The question is: what biaxial strain in the (100) plane brings the volume per atom of Cu3SbS4 (I-42m) to 18.191 Å³, to within 0.040 Å³? The calculations use LDA in CP2K. Runs can be done at -3, -1.5, 0, +1.5 and +3 %, and at no other setting.

We start at 0 %. The result is 18.612 Å³.

At this point the result is too high. It is known that stretching a crystal usually gives it more volume. Applying this, the next setting is −1.5 %, and the run gives 18.409 Å³.

A linear estimate from the last two runs puts the target near −3.1 %. We use the closest available setting, −3 %. It gives 18.204 Å³.

This result is within the tolerance, and the search ends after three runs.